## Minimum optical phonon frequency of FePd (P4/mmm) as a function of pressure

Search log for FePd (P4/mmm): which pressure gives a minimum optical phonon frequency of 138.41 cm⁻¹, with a tolerance of 0.90 cm⁻¹? Each point is an MEAM calculation in LAMMPS 22 Jul 2025. Available settings for the runs: 0, 2.5, 5, 7.5 and 10 GPa, and no others.

The search starts at 0 GPa, which gives 128.20 cm⁻¹. Undershoot on run one, taken at the limit of the settings. Moving inward to 5 GPa, the value is 137.97 cm⁻¹. Close enough to 138.41 cm⁻¹. Done after two runs.